We want the lattice parameter a of Mg5ZnO6 (Cmmm) to come to 4.17 Å, give or take 0.01 Å, and we look for the pressure that does this. Each run is a PBEsol+D3(BJ) calculation in SIESTA. Keep in mind that runs are possible only at 0, 4, 8 and 12 GPa.

We start at 0 GPa and obtain 4.21 Å. At this point the value is too high. Recall that pressure usually shortens the lattice parameters. Following this, we move to 4 GPa, which gives 4.17 Å. This is close enough to 4.17 Å, so the search is complete after two runs.